## Which of the crystals that contain bismuth has the required elastic constant C33

Which of 10 crystals that contain bismuth has an elastic constant C33 of 149.3 GPa, within 10.0 GPa? To answer this, we calculate the elastic constant C33 of one candidate after another with MACE-MPA-0 in MACE. The volume per atom of each candidate is known from earlier calculations and is listed in the following table.

| candidate | structure | volume per atom (Å³) |
|---|---|---|
| Li4InAg2Bi | R3m | 19.1 |
| ZnSnBi2O6 | R3 | 14.0 |
| LiPt4Bi2P | P4/mmm | 24.9 |
| TaCd2BiO6 | R-3 | 14.2 |
| ZnSiBi2O6 | R3 | 12.0 |
| AgPt2BiO4 | I4/mmm | 13.9 |
| TaSi2BiO8 | I-4m2 | 11.9 |
| CuBiO3 | R-3c | 14.3 |
| In2CuBiSe2 | I-4m2 | 29.7 |
| LaBiO3 | P-3m1 | 16.2 |

For crystals that contain bismuth, earlier results indicate that the elastic constant C33 is mostly lower where the volume per atom is larger. The choice of candidate is guided accordingly. The search starts at Li4InAg2Bi, whose calculated elastic constant C33 is 75.8 GPa. The result falls short of the target. We therefore turn to LaBiO3, whose volume per atom is smaller at 16.2 Å³, and obtain 145.7 GPa. The result matches the target of 149.3 GPa within the tolerance, so this is the crystal we were looking for.